For Li7TaO6 (R3), the question was which strain along [0001] under uniaxial stress would bring the density to 4.162 g/cm³, within 0.004 g/cm³. Runs with PET-MAD-S 1.6 in UPET were made to settle it. The available settings were 0, +1.5, +3 and +4.5 %, and no calculations were made between or beyond them.

We began at 0 % and obtained 4.220 g/cm³.

Given a value that was too high, and given that stretching a crystal usually lowers its density, the search moved to +3 %. The calculation returned 4.163 g/cm³.

The value was within the tolerance of the target, which ended the search.